### Looking among films with (110) faces that contain ruthenium for one with the wanted work function

We want to find, among 14 films with (110) faces that contain ruthenium, one with a work function of 4.371 eV, give or take 0.020 eV. I calculate the work function with PBE in GPAW for one candidate after the other. Earlier calculations give the mean nearest-neighbour distance for every candidate, as follows:

```
candidate       crystal structure                     film  mean nearest-neighbour distance (Å)
ScZrRu2(110)                    –   9 Å, Zr at the surface                                 2.72
Al3Ru5Si2(110)                  –  11 Å, Si at the surface                                 2.54
TiRu(110)               CsCl type                    4.4 Å                                 2.53
LiGa2Ru(110)              Heusler                    6.4 Å                                 2.59
TiAlAgRu(110)               F-43m                    8.9 Å                                 2.56
NiCuRu(110)                  I4mm                    5.5 Å                                 2.50
ZnRuB4(110)                  Pmm2                    7.3 Å                                 1.83
Al2Fe3Ru3(110)                  –   8 Å, Ru at the surface                                 2.51
AlRu(110)                       –  11 Å, Al at the surface                                 2.59
Fe2NiRu(110)                    –   8 Å, Ni at the surface                                 2.48
Ru(110)                         –   9 Å, Ru at the surface                                 2.59
Al2Ru(110)                 I4/mmm                    8.9 Å                                 2.57
ScRu(110)                       –   9 Å, Sc at the surface                                 2.72
TaAlCoRu(110)                P4mm                    8.8 Å                                 2.54
```

Earlier results for films with (110) faces that contain ruthenium show that those with a larger mean nearest-neighbour distance mostly have a smaller work function, so I used that to guide the choice.

The first candidate was Al2Fe3Ru3(110), with a work function of 4.706 eV. The result lies above the target. The next candidate was ScZrRu2(110), with a larger mean nearest-neighbour distance of 2.72 Å, and it gave 4.157 eV. The value is too low, so the next choice was TiRu(110), whose mean nearest-neighbour distance is smaller at 2.53 Å. It came out at 4.367 eV. Since that is close enough to 4.371 eV, this crystal is the one the search was meant to find, and the search ends after three runs.